Search for the thickness of a film with (010) faces at which CsGeBr2Cl (Cm) reaches a given electron affinity

At which thickness of a film with (010) faces does the electron affinity of CsGeBr2Cl (Cm) reach 3.095 eV, within 0.040 eV? Calculations with BLYP in Quantum ESPRESSO 7.5 answer this. Before these calculations, each structure was relaxed with r2SCAN. Only the settings 4, 8, 12 and 16 Å are available for runs.

The first run, at 8 Å, gives 2.670 eV. This is too low, and one run does not show which way to go, so a second run is made at 4 Å. It gives 2.252 eV. The direction was wrong. A run at 12 Å, on the other side, gives 2.934 eV. The last step went the right way but not far enough, so the next run is at 16 Å, further on. It gives 3.095 eV. This meets the target 3.095 eV within the tolerance. The search ends here, after four runs.